Our goal here: a mean nearest-neighbour distance of 2.856 Å for InAg (C2/m), within 0.001 Å, by choosing the right biaxial strain in the (001) plane. All runs are done with PBEsol in VASP 6.6.1. The settings we are able to run are -3.6, -2.4, -1.2 and 0 %, and no others.

Starting at −2.4 %, we obtain 2.860 Å.
Since the value is too high and one run gives no direction, we try −1.2 % next, which gives 2.856 Å.
This is within the tolerance of the target, so the search stops here.